We are looking among 12 crystals of space group P1 for one with a minimum direct gap of 1.37 eV, to within 0.09 eV. Each candidate is calculated separately with PBE+D3(BJ) in VASP. We have the mean atomic mass for all candidates in hand. Here it is.

| candidate | mean atomic mass (u) |
|---|---|
| Zr2Br5Cl3 | 69 |
| Bi3As5O12 | 60 |
| Mo3Se2S4 | 64 |
| YTaBr7F | 85 |
| Sb8Te6Se5S | 108 |
| YTaBr7Cl | 86 |
| YTaIBr7 | 96 |
| In4SeS3 | 79 |
| Be4I5Br3 | 76 |
| Sb3As5O12 | 47 |
| Zr2Br3Cl5 | 60 |
| YTaBr2Cl6 | 64 |

For crystals of space group P1, earlier results show a minimum direct gap that is mostly smaller where the mean atomic mass is higher. We let this guide which candidate to try.

Our first calculation is for YTaBr7F: 1.62 eV.

That is too high, so next we take a crystal with a higher mean atomic mass: YTaBr7Cl, whose mean atomic mass is 86 u. It gives 1.54 eV.

Too high. The next candidate is YTaIBr7, with a higher mean atomic mass of 96 u, and it gives 1.37 eV.

This is close enough to the target of 1.37 eV, and the search ends with this crystal after three runs.